We want to know at which biaxial strain in the (001) plane the band gap of BaHf2PbO6 (P4/mmm) comes to 3.46 eV, allowing a deviation of 0.01 eV. Calculations with TPSS in VASP give the answer. The crystal structures were relaxed beforehand with PBEsol, a different method from the one used for these calculations. The set of allowed settings is limited to -4.5, -3, -1.5 and 0 %.

We start at 0 %. This gives 3.56 eV. The first run used a setting at one end of the range, and its value came out too high. Only settings on one side remain, so the next run uses -3 %. It gives 3.46 eV. This is within the tolerance, so the search ends after two runs.